**The biaxial strain in the (100) plane required for a target band gap of Al2Cu2TeS3 (C2)**

The band gap of Al2Cu2TeS3 (C2) should reach 1.110 eV, within 0.007 eV. The biaxial strain in the (100) plane needed for this is found from LDA+SOC calculations in GPAW 26.7.0. The geometries used here had been relaxed with r2SCAN. Calculations are available only at the following settings: 0, +0.75, +1.5 and +2.25 %.

A first run is made at 0 %. It gives 1.131 eV.
Because the first setting lay at the limit of the range and the value came out too high, only one side is left to search. The run at +0.75 % gives 1.097 eV.
The target of 1.110 eV falls between the results for 0 % and +0.75 %, which are neighbours among the available settings. Neither result is within the tolerance, so the search ends without a match. The nearest value, 1.097 eV, comes from +0.75 %, and linear interpolation places the target at about +0.46 %.